**A target formation energy among crystals that contain tantalum**

The aim is to find, among 12 crystals that contain tantalum, one whose formation energy comes to -0.65 eV/atom, within 0.03 eV/atom. I ran r2SCAN+SOC in the unnamed plane-wave code for one candidate at a time. Earlier calculations give the mean nearest-neighbour distance for all candidates. I list them below.

| candidate | structure | mean nearest-neighbour distance (Å) |
|---|---|---|
| Ta3WSi2 | Fmm2 | 2.58 |
| Ta6RhIr | Pm-3 | 2.64 |
| HfTaMoC3 | Imm2 | 2.22 |
| Ta2HgMo | Heusler | 2.84 |
| TiTaNb2 | Heusler | 2.85 |
| TaNb | R-3m | 2.83 |
| TaWGe | P4/nmm | 2.63 |
| TaMo3N4 | P-3m1 | 2.17 |
| TaV2 | cubic Laves | 2.65 |
| Ta2GaC | R3m | 2.33 |
| Ta5V3N8 | Amm2 | 2.14 |
| Ti7TaC4 | R3m | 2.10 |

Earlier results show that, among crystals that contain tantalum, a larger mean nearest-neighbour distance mostly goes with a higher formation energy. This guided which candidate I tried next.

For the first candidate, TaV2, I obtained -0.13 eV/atom. The result was above the target, so the next run was Ta2GaC, with its smaller mean nearest-neighbour distance of 2.33 Å. It gave -0.61 eV/atom. The last two results place the target at a mean nearest-neighbour distance of about 2.30 Å on a straight line. Nearest among the remaining crystals is HfTaMoC3 (2.22 Å), which gave -0.61 eV/atom. To bring the value down, I turned to a crystal with a smaller mean nearest-neighbour distance. That was TaMo3N4, at 2.17 Å, which gave -0.63 eV/atom. The value is close enough to -0.65 eV/atom, so this crystal is the one I wanted, found after four runs.